Among 14 crystals that contain sodium, the task is to identify a crystal whose maximum zone-centre phonon frequency without LO shift equals 658 cm⁻¹ within 20 cm⁻¹. Each candidate in turn is calculated with PBEsol in GPAW.

For each candidate, the volume per atom is already known from earlier calculations. These values are listed below.

```json
[
  {"candidate": "RbNa2BiI6 (Fm-3m)", "volume per atom (Å³)": 52.00},
  {"candidate": "NaHgSb (P6_3/mmc)", "volume per atom (Å³)": 28.45},
  {"candidate": "NaGe2 (CdI2 type)", "volume per atom (Å³)": 23.32},
  {"candidate": "NaSr2SiCl (P4mm)", "volume per atom (Å³)": 41.96},
  {"candidate": "NaGa2AgTe4 (I-4)", "volume per atom (Å³)": 31.65},
  {"candidate": "Na2PtS2 (Immm)", "volume per atom (Å³)": 19.72},
  {"candidate": "NaCu3O2 (R-3m)", "volume per atom (Å³)": 14.41},
  {"candidate": "Na2Be2SbAs (P-6m2)", "volume per atom (Å³)": 20.65},
  {"candidate": "NaPb (P4/mmm)", "volume per atom (Å³)": 27.44},
  {"candidate": "KNa2PS4 (I-42m)", "volume per atom (Å³)": 24.51},
  {"candidate": "K2NaAlF6 (Fm-3m)", "volume per atom (Å³)": 13.44},
  {"candidate": "Na3P (Fm-3m)", "volume per atom (Å³)": 20.77},
  {"candidate": "NaAlH4 (I4_1/a)", "volume per atom (Å³)": 10.83},
  {"candidate": "NaGaSe2 (I4/mcm)", "volume per atom (Å³)": 22.48}
]
```

Earlier results suggest a useful rule for crystals that contain sodium: where the volume per atom is larger, the maximum zone-centre phonon frequency without LO shift is mostly lower. The search followed this rule in choosing candidates.

As a starting point, NaPb is calculated, giving a maximum zone-centre phonon frequency without LO shift of 160 cm⁻¹.

The value falls short of the target, and the search therefore moves to a smaller volume per atom. For NaCu3O2, with a volume per atom of 14.41 Å³, the result is 664 cm⁻¹.

Since this lies within the tolerance, the crystal in question is the one sought, and the search stops after two runs.